**Search among crystals that contain magnesium for a wanted maximum zone-centre phonon frequency without LO shift**

The question was which of 9 crystals that contain magnesium would give a maximum zone-centre phonon frequency without LO shift of 341 cm⁻¹, with a tolerance of 20 cm⁻¹. Candidates were calculated one after the other with vdW-DF-C09 in SIESTA.

Before the search began, we collected the bulk modulus of each candidate from earlier calculations, as shown in the table.

<table>
<tr><th>candidate</th><th>bulk modulus (GPa)</th></tr>
<tr><td>MgCdAg2 (Heusler)</td><td>85.9</td></tr>
<tr><td>MgAg (CsCl type)</td><td>77.3</td></tr>
<tr><td>MgScAg2 (Heusler)</td><td>87.2</td></tr>
<tr><td>Mg3P2 (P-3m1)</td><td>62.9</td></tr>
<tr><td>MgInAg2 (Heusler)</td><td>80.4</td></tr>
<tr><td>LaMgAg2 (Heusler)</td><td>67.1</td></tr>
<tr><td>MgSnN2 (P3m1)</td><td>112.1</td></tr>
<tr><td>MgAlAg2 (Heusler)</td><td>91.9</td></tr>
<tr><td>MgGeN2 (R-3m)</td><td>184.5</td></tr>
</table>

Previous results for crystals that contain magnesium pointed to a higher maximum zone-centre phonon frequency without LO shift in those with a higher bulk modulus, and this served as the guide for the search.

The search began with MgSnN2. Its maximum zone-centre phonon frequency without LO shift was calculated as 639 cm⁻¹. With the result too high, we chose Mg3P2, whose bulk modulus of 62.9 GPa was lower. Its calculation gave 343 cm⁻¹. This was the crystal in question, found after two runs.